Which of 13 crystals of space group R-3m has a maximum zone-centre phonon frequency without LO shift of 647 cm⁻¹, within 20 cm⁻¹? The maximum zone-centre phonon frequency without LO shift is calculated with HSE06 in the unnamed code, one candidate at a time.

The table lists the volume per atom of every candidate, taken from earlier calculations.

```
candidate  volume per atom (Å³)
MgSn2P2                  22.262
MgSn2Sb2                 28.301
MgSn2Bi2                 29.888
Hf2AlN                   15.725
NiCuO2                   10.590
ScTiN2                   10.160
InCuSe2                  20.433
MgSn2As2                 24.084
Nb2V3Mo                  15.352
HfTiC2                   11.252
InAgO2                   14.806
Nb2Fe3Mo                 13.395
NiAuO2                   11.541
```

The candidates are crystals of space group R-3m. Earlier results for crystals of space group R-3m indicate that a larger volume per atom mostly comes with a lower maximum zone-centre phonon frequency without LO shift, and this guides which candidate is tried.

The first candidate is MgSn2Bi2, with a maximum zone-centre phonon frequency without LO shift of 157 cm⁻¹.

Below target, so a smaller volume per atom is needed. InAgO2, at 14.806 Å³, gives 616 cm⁻¹.

Linear estimate: a volume per atom of about 13.787 Å³. The nearest remaining candidate, Nb2Fe3Mo (13.395 Å³), gives 320 cm⁻¹.

Nb2Fe3Mo does not follow the rule of thumb, and the volume per atom evidently is not all that matters. The search goes on. The next candidate, ScTiN2, has a smaller volume per atom of 10.160 Å³ and gives 647 cm⁻¹.

The value lies within the tolerance, so this crystal is the answer to the search.